We seek the biaxial strain in the (001) plane for which the calculated minimum direct gap of AlAs (zinc blende) equals 2.64 eV within 0.02 eV. All runs use HSE06 in VASP. All calculations used structures previously relaxed with r2SCAN. For this question, the available settings are -1.5, -0.75, 0, +0.75 and +1.5 % only.

At 0 %, the starting point, the result is 2.89 eV. The value is above the target. Since a single point gives no direction, a second run follows at -1.5 %. It gives 2.97 eV. The value moved away from the target, so the direction is reversed. At +0.75 % the result is 2.77 eV. A straight line through the last two points puts the target near +2.21 %. We run at +1.5 %, the nearest available setting, and obtain 2.65 eV. The result lies within the tolerance of the target value, and the search stops after four runs.